We ask at which share of Ir replaced by Cu the mean nearest-neighbour distance of YIr (CsCl type) reaches 2.9646 Å, within 0.0020 Å. PBEsol calculations in VASP 6.6.1 answer this. Calculations are available only at 0, 25, 50, 75 and 100 %.

The first run, at 50 %, gives 2.9437 Å. Too low so far. With one run, the way is unclear. We test 25 %, which gives 2.9371 Å. The direction was wrong. So we turn back and run at 75 %. It gives 2.9525 Å.

This moves toward the target but falls short. At 100 %, further on, the result is 2.9654 Å. This meets the target of 2.9646 Å: at 100 %, the value is 2.9654 Å. The search took four runs. Interpolated, the setting for exactly 2.9646 Å is about 98.4 %.

Below, the runs appear in the order in which they were carried out.

| share replaced (%) | mean nearest-neighbour distance (Å) |
|---|---|
| 50 | 2.9437 |
| 25 | 2.9371 |
| 75 | 2.9525 |
| 100 | 2.9654 |